A target elastic constant C12 among crystals of space group P6_3mc

This search looks for a crystal with an elastic constant C12 of 39 GPa, within 3 GPa, among 12 crystals of space group P6_3mc. The elastic constant C12 is calculated with PET-OMat-S in UPET 0.3.1, one candidate at a time. The table below gives the known volume per atom of each candidate. The values are taken from earlier calculations.

| candidate | volume per atom (Å³) |
|---|---|
| Ge3Pb | 28.66 |
| ZnS | 20.22 |
| SnC | 16.40 |
| Si2SnC3 | 12.39 |
| TaAlMoC | 14.05 |
| TiRuWC | 12.87 |
| BaSrMg4 | 32.41 |
| TiAlWC | 13.50 |
| Si2GeC3 | 11.03 |
| Ga2InP3 | 22.71 |
| Si3GeC2 | 13.16 |
| Si2PbC3 | 12.99 |

In earlier results for crystals of space group P6_3mc, the volume per atom and the elastic constant C12 mostly move in opposite directions. Candidates with a larger volume per atom are therefore expected to have a lower elastic constant C12. This guides the choice.

The search begins with TaAlMoC, which gives an elastic constant C12 of 81 GPa. The value exceeds the target. A crystal with a larger volume per atom is chosen next: Ga2InP3, at 22.71 Å³. It gives 44 GPa. This result is too high. The next candidate therefore has a larger volume per atom. It is Ge3Pb, with a volume per atom of 28.66 Å³. Its result is 31 GPa. The interval for the wanted volume per atom is now bounded by 22.71 Å³ and 28.66 Å³. This interval follows from the results so far and the search rule. No untried candidate lies inside it, so the search ends here. In total, three runs were made. The nearest value came from Ga2InP3, at 44 GPa.